The task is to find a crystal with a minimum direct gap of 0.45 eV among 15 crystals that contain magnesium. A result within 0.10 eV counts. We run HSE06 in the unnamed plane-wave code, one candidate at a time. Keep in mind where the structures come from. They were relaxed earlier with PBE. Below is the known mean atomic mass of each candidate.

```
candidate   structure  mean atomic mass (u)
MgPbS2         I4/mcm                 73.91
Mg3HgO4          P2/m                 42.19
Mg3Cd2O5         Immm                 37.77
Mg3P2           Pn-3m                 26.97
Mg3As2          Pn-3m                 44.55
MgSnO3            R-3                 38.20
Mg3ZnO4          P2/m                 25.29
Mg4SiGeO8         I-4                 23.28
Ca3Mg3N4         P2/m                 24.92
Mg2ZnCd4S7       R-3m                 56.29
Mg3Sb2          Pn-3m                 63.29
Mg6ZnS7          R-3m                 31.12
Mg2SnO4          Pbam                 33.05
Mg2ZnCdO4        Amm2                 36.30
Mg3CdO4          P2/m                 31.17
```

Among crystals that contain magnesium, a higher mean atomic mass mostly goes with a smaller minimum direct gap. This guides our choice. First up: Mg6ZnS7. We get a minimum direct gap of 3.33 eV. Too high, so the next pick has a higher mean atomic mass. That is Mg2ZnCd4S7, at 56.29 u, and it comes out at 1.59 eV. From a straight line through the last two results, we expect the target near a mean atomic mass of 72.78 u. Among those left, MgPbS2 is nearest, with 73.91 u. There we get 0.45 eV. We have found the crystal we were looking for. The search is over.